Question: what strain along [100] under uniaxial stress gives Ni2Si (Pnma) a density of 7.553 g/cm³, within 0.004 g/cm³? The runs below use PBEsol as implemented in VASP. I can run calculations only at the following settings: 0, +1, +2 and +3 %.

Run one, at 0 %: 7.584 g/cm³. Result so far: too high. It is known that stretching a crystal usually lowers its density, which points to +1 %. That run gives 7.554 g/cm³. This meets the target within the tolerance, which ends the search after two runs.